This section determines, by MACE-MPA-0 calculations in MACE, the pressure that brings the density of Al2SbP (R3m) to 3.510 g/cm³ with a tolerance of 0.005 g/cm³. Calculations can be run only at the following settings: 0, 0.5, 1 and 2 GPa.

At 0 GPa, the starting point, the result is 3.471 g/cm³. It is known that pressure raises the density. With the present value too low, the search therefore moves to 0.5 GPa, which returns 3.496 g/cm³. On a linear estimate from the two most recent runs, the target lies near 0.78 GPa. A run at 1 GPa, the nearest available setting, gives 3.521 g/cm³. The target of 3.510 g/cm³ falls between the results for 0.5 GPa and 1 GPa, two neighbouring settings, and outside the tolerance of both. The search therefore closes with no setting found. The nearest result is 3.521 g/cm³, from 1 GPa, and a straight-line estimate places the target at about 0.78 GPa.